# A prescribed longitudinal speed of sound for CdTe (zinc blende) and the pressure required to reach it

For CdTe (zinc blende), the pressure is sought at which the longitudinal speed of sound amounts to 3.292 km/s, with a tolerance of 0.010 km/s. Calculations with PBEsol in Quantum ESPRESSO serve to find it. The settings open to calculation are restricted to 0, 1, 2 and 4 GPa.

A value of 3.213 km/s results from the first run, at 0 GPa.

A value that is too low was obtained in the first run, which used the end point of the range of settings. The remaining settings all lie on one side of it, and 1 GPa is taken next. It gives 3.285 km/s.

This value lies within the tolerance of the target, so the search is concluded after two runs.